### Finding the strain along [001] under uniaxial stress that gives ZrN (rock salt) the wanted density

We look for the strain along [001] under uniaxial stress that gives ZrN (rock salt) a density of 7.080 g/cm³, within 0.008 g/cm³. Each run is a PET-MAD-S 1.6 calculation in UPET. You can run the calculation at 0, +1, +2 and +3 %, but at no other setting.

The search starts at 0 %, with a result of 7.181 g/cm³. So far the result is too high. We use a known fact here: stretching a crystal usually lowers its density. This points to +1 %, which gives 7.130 g/cm³. A linear estimate from the last two runs gives about +2.0 %. The nearest setting available is +2 %. There we get 7.079 g/cm³. The result is within the tolerance. The search is done.